Our aim is to tune the share of Ga replaced by Al until the lattice parameter a of Ga2AsN (P-4m2) equals 3.571 Å within 0.003 Å, with every step computed using PBEsol in VASP. The settings available for the runs are limited to 0, 25, 50, 75 and 100 %.

At 0 %, the initial run gives a value of 3.591 Å. An extreme setting was used for the first run, and the value it produced is too high. This leaves settings on one side only, and the natural next step is 25 %. That run gives 3.578 Å. A linear estimate from the last two runs places the target at roughly 38 %, so the next run is at the nearest available setting, 50 %. It gives 3.570 Å. This lies within the tolerance of the target, so the search ends here.